What we want is the share of Si replaced by Zn at which Zr2TiPtSi4 (Pm) has a lattice parameter a of 5.154 Å, give or take 0.009 Å. To find it, we run PET-OMat-S calculations in UPET. Before guessing, remember that the setting can only be 0, 6.25, 12.5 and 25 %, because those are the runs we are able to do.

At 6.25 %, the first calculation comes out at 5.136 Å. Too low, then. With a single point there's no telling which direction helps, so we try 12.5 % and get 5.181 Å. Neither 6.25 % nor 12.5 % gets within the tolerance, even though 5.154 Å lies between their results and they are neighbouring settings. So no setting fits. 6.25 % is the nearer one at 5.136 Å, and a straight-line estimate gives about 8.7 %.